This section finds, by WC calculations in SIESTA 5.4.2, the share of Te replaced by Se at which the band gap of Te (P3_121) comes within 0.03 eV of 0.54 eV. The calculations used structures previously relaxed with PBE. Calculations are available only at 33.3, 66.7, 83.3 and 100 %.

The search begins at 83.3 % with a result of 0.70 eV.

This is too high. The direction of the dependence is not yet known, so a second run is made at 66.7 %. It gives 0.53 eV.

The deviation from the target 0.54 eV is within the tolerance, so the search stops here.

The setting for exactly 0.54 eV, interpolated from the runs, is about 67.7 %.